Screening of point defects in crystals that contain lithium for a chosen gap between filled and empty levels

This search looks through 9 point defects in crystals that contain lithium for a gap between filled and empty levels of 3.051 eV, within 0.080 eV. I ran HSE06 calculations in the unnamed plane-wave code for one candidate after another. From earlier calculations I already have the distance to the site's neighbours for every candidate, as shown in the following table.

| candidate | crystal structure | defect | mean distance to neighbours (Å) |
|---|---|---|---|
| Li2O | Pnma | Cd-doped, cell of 48 atoms | 2.3345 |
| LiRuBi2O6 | P2_1/c | Sn-doped, cell of 40 atoms | 2.3471 |
| LiZrAlPd | F-43m | Na-doped, cell of 32 atoms | 2.8020 |
| LiH3C3N3ClO3 | R3m | Br-doped, cell of 56 atoms | 2.1901 |
| LiLa2FeO6 | R-3 | Ir-doped, cell of 40 atoms | 1.9410 |
| LiNbO2 | P6_3/mmc | 6.25% Se | 2.4397 |
| LiTaO3 | R3c | Zn-doped, cell of 40 atoms | 2.0721 |
| LiC2O2 | C2/m | Si-doped, cell of 50 atoms | 1.5510 |
| LiNb3O8 | Cmcm | Pb-doped, cell of 48 atoms | 2.2947 |

Earlier results for point defects in crystals that contain lithium link the two properties: a larger distance to the site's neighbours mostly means a smaller gap between filled and empty levels. I pick the candidate accordingly. Starting candidate: Pb-doped LiNb3O8, result 0.000 eV. To bring the value up, I picked Ir-doped LiLa2FeO6, with a smaller distance to the site's neighbours (1.9410 Å), and got 1.372 eV. Since the value falls short of the target, I took Si-doped LiC2O2, whose distance to the site's neighbours is smaller at 1.5510 Å. The result was 3.014 eV. That matches the target of 3.051 eV within the tolerance, so this is the crystal I was after.